# A search over crystals of four elements for a set density

The task is to find, among 9 crystals of four elements, a crystal whose density is 4.397 g/cm³. A deviation of 0.100 g/cm³ is allowed. The calculations use MACE-MPA-0 in MACE, one crystal after another.

We start from the mean atomic mass, which is known for all candidates:

```
candidate   structure  mean atomic mass (u)
Ti2NbVSi8        C222                  38.7
BaSr2Ru3O9     P4/mmm                  50.7
Mn2CdReGe2       Cccm                  92.3
NaScPBr           R3m                  44.7
HfTi2TaO8        Cmm2                  48.6
Cs2CuAuO2        C2/m                  93.1
ZrHf2TiO8         I-4                  52.0
Al8CuPtIr2       C222                  71.6
ScMn2CuS4      P4/mmm                  43.3
```

Earlier results for crystals of four elements show that those with a higher mean atomic mass mostly have a higher density. We use this to choose the next candidate.

1. For ZrHf2TiO8, the first candidate, we get 7.691 g/cm³.
2. The value is above the target. The next candidate should have a lower mean atomic mass. We take ScMn2CuS4, whose mean atomic mass is 43.3 u. The result is 4.383 g/cm³.

The calculation for ScMn2CuS4 gives 4.383 g/cm³, within the tolerance. The answer is ScMn2CuS4, found after two runs.